Find the pressure that brings the minimum direct gap of ZrTiO4 (P-4m2) to 2.56 eV within 0.01 eV. Calculations use TPSS in VASP. The available settings are 0, 5, 10 and 20 GPa. Runs cannot be performed anywhere else.

At 0 GPa the result is 2.45 eV. Since the first run was already at an end of the range and came out too low, all remaining settings lie on one side. 5 GPa is next and gives 2.48 eV. Linearly, the target would lie at about 18.3 GPa. The closest setting available is 20 GPa. It gives 2.56 eV. That lies within the tolerance, and the search is complete after three runs.